Out of 12 crystals that contain indium, one with an effective hole mass of 0.680 mₑ is sought, within 0.060 mₑ. Each candidate is calculated in turn with LAK in VASP. The structures come from an earlier relaxation with PBEsol.

For each candidate, the minimum direct gap is already known from previous calculations. The table lists these values.

```
candidate   structure  minimum direct gap (eV)
LuGa2InO6       P-3m1                      3.1
ScInN2            R3m                      2.1
NaInICl        P4/mmm                      1.2
AlIn2AsP2        P3m1                      1.6
ScAl2InO6       P-3m1                      4.1
Y2ScInN4          R3m                      2.1
In2TeS         Pmn2_1                      1.7
GaInO3       P6_3/mmc                      2.7
Sc2AlIn2N5        R3m                      2.3
YAl4InN6         P3m1                      2.3
AlIn6As2P5        R3m                      1.4
Al2GaInN4        P3m1                      2.0
```

Previous results for crystals that contain indium suggest a link: a larger minimum direct gap mostly comes with a larger effective hole mass. The choice of candidates follows this. The search starts with LuGa2InO6, which gives 2.124 mₑ. That is too high, so the next candidate has a smaller minimum direct gap: NaInICl, with 1.2 eV. It gives 0.162 mₑ. A straight line through the last two results puts the target at a minimum direct gap of about 1.7 eV. Of the remaining candidates, In2TeS comes nearest, with 1.7 eV, and gives 0.362 mₑ. That is too low, so the next candidate has a larger minimum direct gap: ScInN2, with 2.1 eV. It gives 0.960 mₑ. A linear estimate through the last two points gives a minimum direct gap of about 1.9 eV. The nearest candidate still untried is Al2GaInN4, at 2.0 eV, and it gives 0.775 mₑ. No match was found. Judging by the results so far and the rule behind the search, the minimum direct gap of the wanted crystal should lie between 1.7 eV and 2.0 eV. No candidate left to try has a minimum direct gap in that interval. The closest was Al2GaInN4, at 0.775 mₑ.